The strain along [001] under uniaxial stress at which the uniaxial stress of AlGa2InP4 (Pm) reaches 1.4 GPa, within 0.2 GPa, is sought here by calculations with MACE-MPA-0 in MACE. The settings considered here are restricted to -2, -1, +1 and +2 %.

The first run, at -2 %, yields -2.1 GPa. It is known that more stretching needs more tensile stress. With the current value too low, the calculation was therefore repeated at +1 %, which yielded 1.0 GPa.

The change was in the correct direction but insufficient. A run further on, at +2 %, yields 2.0 GPa. The results for +1 % and +2 % lie on either side of 1.4 GPa, and no other settings are available between them. Since both miss the tolerance, the search is concluded without success. The closer result, 1.0 GPa, belongs to +1 %, and a linear estimate places the target near +1.4 %.